## Crystals that contain nickel with a given volume per atom

The search seeks, among 16 crystals that contain nickel, one with a volume per atom of 11.7 Å³ to within 0.3 Å³, calculating each candidate in turn with PBE+U in VASP 6.6.1. The mean atomic mass of each candidate is already known:

```
candidate,structure,mean atomic mass (u)
Ba2ErNi4O8,Cmmm,53.6
Li2MnNiO4,Imma,23.9
NiAgGe2O6,C2/c,40.8
CsKNi2F6,P4/mmm,40.3
Ni3As2O8,Cmce,34.9
K2MnNiO3,P2_12_12_1,34.3
Eu2Al5Ni3,Ibam,61.5
La5NiRe3O16,P-1,62.7
CoNi2F6,P4_2/mnm,32.3
EuNi2Si,Pnma,74.4
YFeNiO4,P-1,38.2
MnNiAg2O4,C2/c,49.2
Na2CrNiO4,Imma,27.6
NaLiNi2O4,Imma,26.4
Na2Ni2B2O7,Cc,22.8
EuDyNi2Pb,P4_2/mnm,127.8
```

Earlier results for crystals that contain nickel show that those with a higher mean atomic mass mostly have a larger volume per atom, which guides the choice of candidates.

The first calculation, of Ba2ErNi4O8, yields 13.8 Å³.

Too high, so the search turns to a lower mean atomic mass, choosing YFeNiO4 (38.2 u), which gives 12.7 Å³.

From the last two results, a linear estimate gives a mean atomic mass of about 24.2 u. The closest candidate left is Li2MnNiO4 (23.9 u), which gives 8.9 Å³.

A straight line through the last two results puts the target at a mean atomic mass of about 34.4 u. Of those left, K2MnNiO3 comes nearest (34.3 u) and gives 16.2 Å³.

The last two results, joined by a straight line, point to a mean atomic mass near 27.9 u. Among those left, Na2CrNiO4 at 27.6 u is closest, and it gives 10.4 Å³.

Since the value is too low, CoNi2F6 follows, with its higher mean atomic mass of 32.3 u. The result is 11.7 Å³.

This crystal meets the criterion, and the search concludes after six runs.